This search concerns 10 crystals that contain indium, of which one with a minimum direct gap within 0.1 eV of 1.5 eV is to be found. Each candidate is evaluated separately in the unnamed plane-wave code with r2SCAN+D3(BJ)+SOC. The mean atomic mass of each candidate is already known and is listed below.

```
candidate           mean atomic mass (u)
Cs2InAgBr6 (Fm-3m)                  96.8
AlInCu2SeS3 (P1)                    55.5
Cs2InAgF6 (Fm-3m)                   60.2
GaIn3P4 (Cm)                        67.3
InP (R-3m)                          72.9
InAlSb2 (Pmn2_1)                    96.3
InAlN2 (Pmn2_1)                     42.5
AlInP2 (Pmn2_1)                     50.9
In4TeSeS2 (P3m1)                    91.2
Cs2InAgCl6 (Fm-3m)                  70.1
```

Earlier results for crystals that contain indium show that those with a higher mean atomic mass mostly have a smaller minimum direct gap. This is used to guide the choice of candidates.

A first calculation for Cs2InAgBr6 gave a minimum direct gap of 0.7 eV. Being below the target, the result points to a lower mean atomic mass. For InP (mean atomic mass 72.9 u), the calculation gave 0.9 eV. As the last result is too low, AlInCu2SeS3, with a lower mean atomic mass (55.5 u), was calculated next and gave 1.1 eV. To bring the value up, the next pick had a lower mean atomic mass. It was InAlN2, whose mean atomic mass was 42.5 u, and the result was 1.5 eV. The target of 1.5 eV is thereby met within the tolerance, and this crystal is identified as the one sought.